Our target is a mean nearest-neighbour distance of 2.5463 Å for TaNbP2 (Pmm2), within 0.0007 Å. We vary the strain along [010] under uniaxial stress and calculate each setting with PBE in VASP 6.6.1. Here the calculation accepts only a few settings, namely -0.8, 0, +0.8 and +1.6 %.

Our first setting is 0 %. It gives 2.5419 Å. So far the result is too low. We know that stretching a crystal usually moves its atoms apart. This points us to +1.6 %, and the run there gives 2.5508 Å.

If we draw a straight line through the last two results, it hits the target near +0.79 %. At +0.8 %, the nearest setting, we obtain 2.5463 Å. That value lies close enough to the target, 2.5463 Å, and we stop after three runs.